The aim is to identify, among 11 crystals that contain lead, a crystal whose minimum direct gap is 3.6 eV to within 0.1 eV. Candidates are calculated one after another with revTPSS using VASP. Before the present calculations, each structure was relaxed with rev-vdW-DF2.

The candidates and their known mean atomic mass are as follows.

| candidate | mean atomic mass (u) |
|---|---|
| SnPbTeSe (R3m) | 133.1 |
| Pb2SeS (P4/mmm) | 131.4 |
| BaPbO2 (Pma2) | 94.1 |
| Pb8Te2Se3S3 (Pm) | 140.4 |
| CaPbCl4 (P4/nmm) | 64.8 |
| MgPbO2 (P4mm) | 65.9 |
| Pb2SeS (Amm2) | 131.4 |
| SnPb4Te4S (R3m) | 149.0 |
| Pb2SeS (R-3m) | 131.4 |
| GePb3O4 (Cm) | 94.8 |
| MgPb3O4 (P4mm) | 88.7 |

Among crystals that contain lead, a higher mean atomic mass has mostly gone with a smaller minimum direct gap in earlier results, and the search uses this as a guide.

Pb2SeS (Amm2) is taken first. Its minimum direct gap comes out as 1.0 eV. This result is too low. A crystal with a lower mean atomic mass is therefore next. This is CaPbCl4, with a mean atomic mass of 64.8 u. It gives 3.6 eV. The result is close enough to 3.6 eV, so this is the crystal that was looked for. The search took two runs.